### The minimum direct gap of crystals that contain chlorine and the search for a target value

Among 9 crystals that contain chlorine, a crystal with a minimum direct gap of 1.5 eV is sought, with a tolerance of 0.1 eV. Each candidate is calculated in turn, using LAK in VASP. Before these calculations, all structures were relaxed with r2SCAN.

The following table lists the mean atomic mass, which is known for every candidate.

<table>
<tr><th>candidate</th><th>mean atomic mass (u)</th></tr>
<tr><td>Sr2Cl2O (Cmmm)</td><td>52.4</td></tr>
<tr><td>SrAgSCl (P4/nmm)</td><td>65.8</td></tr>
<tr><td>K2YAuCl6 (Fm-3m)</td><td>57.7</td></tr>
<tr><td>CaH2CClO3 (C2/m)</td><td>17.2</td></tr>
<tr><td>Cd2AgCCl (P4/mmm)</td><td>76.0</td></tr>
<tr><td>CsRbAl2Cl6 (F-43m)</td><td>48.5</td></tr>
<tr><td>Cd4CCl4 (I4/mmm)</td><td>67.1</td></tr>
<tr><td>TlPbCl3 (Pnma)</td><td>103.6</td></tr>
<tr><td>CaCl2 (Pnnm)</td><td>37.0</td></tr>
</table>

The choice of candidates rests on earlier results for crystals that contain chlorine. In these, the minimum direct gap is mostly smaller where the mean atomic mass is higher. The first candidate, SrAgSCl, gives 2.0 eV. The result is above the target. The next candidate, Cd2AgCCl, has a higher mean atomic mass of 76.0 u and gives 1.3 eV. A straight line through the last two results puts the target at a mean atomic mass of about 73.1 u. Of the crystals left, Cd4CCl4 comes nearest (67.1 u) and gives 1.6 eV. The target was 1.5 eV, and this result lies within the tolerance. This crystal is therefore the one that was sought.